**Finding the shear strain between [0001] and [11-20] at which ScAlGaN3 (P3m1) reaches a target mean nearest-neighbour distance**

At what shear strain between [0001] and [11-20] does ScAlGaN3 (P3m1) reach a mean nearest-neighbour distance of 2.060 Å, within 0.002 Å? Calculations with MACE-MPA-0+D3(BJ) in MACE 0.3.16 can answer that, as follows. The set of settings is fixed at 0, +1.8, +3.6 and +5.4 %, and runs outside that set are not possible.

I started at 0 %, which gives 2.107 Å.

The first run used a setting at one end of the range, and its value came out too high. That leaves only the settings on one side, so the next run uses +1.8 %. It gives 2.092 Å.

A linear estimate based on the last two runs suggests +5.6 %. The closest setting is +5.4 %, and the calculation there gives 2.061 Å.

So +5.4 % does the job, giving 2.061 Å. That took three runs altogether.